# Searching films with (11-20) faces for a crystal with the wanted ionisation energy

I search 15 films with (11-20) faces for an ionisation energy of 5.781 eV, within 0.060 eV. Each candidate gets its own PBE+D3 calculation in GPAW 26.7.0. I relaxed the crystal structures beforehand with PBE, a different method from the one behind these values.

Earlier calculations give the band gap for each candidate, listed below.

| candidate | crystal structure | film | band gap (eV) |
|---|---|---|---|
| LiCuCl2(11-20) | P3m1 | 5.8 Å | 2.451 |
| Ga2InSbAs2(11-20) | P3m1 | 10.7 Å | 0.681 |
| Zn2TeSe(11-20) | P3m1 | 8.4 Å | 1.852 |
| Al2PN(11-20) | P3m1 | 5.2 Å | 1.421 |
| AlGaSbP(11-20) | R3m | 8.3 Å | 0.961 |
| ZnS(11-20) | wurtzite | 5.8 Å | 2.760 |
| GaInAsN(11-20) | P3m1 | 7.4 Å | 0.317 |
| In3SbAsP(11-20) | P3m1 | 8.9 Å | 0.896 |
| CdHgTeSe(11-20) | R3m | 9.1 Å | 1.006 |
| Sr2IBrCl2(11-20) | R3m | 7.2 Å | 3.662 |
| MgZnCdTe3(11-20) | P3m1 | 6.8 Å | 1.816 |
| Ga2AsP(11-20) | – | 8 Å, As at the surface | 1.658 |
| AlH3(11-20) | R-3c | 9.0 Å | 1.970 |
| GaInAsP(11-20) | P3m1 | 6.2 Å | 1.082 |
| CuAgCl2(11-20) | P3m1 | 7.9 Å | 1.360 |

For films with (11-20) faces, earlier results show the band gap and the ionisation energy mostly rising together. I use this to pick the next candidate.

The first candidate is CdHgTeSe(11-20), with an ionisation energy of 5.263 eV.

Since the result lies below the target, I pick Zn2TeSe(11-20), whose band gap is larger at 1.852 eV. It gives 5.551 eV.

From the last two results, a straight line gives about 2.528 eV for the band gap. I take LiCuCl2(11-20) (2.451 eV), the nearest candidate left, and get 5.320 eV.

The value for LiCuCl2(11-20) moves away from the target, which shows that the band gap is not the whole story. Since the result lies below the target, I pick Sr2IBrCl2(11-20), whose band gap is larger at 3.662 eV. It gives 5.778 eV.

This lies within the tolerance, so the search ends with this crystal after four runs.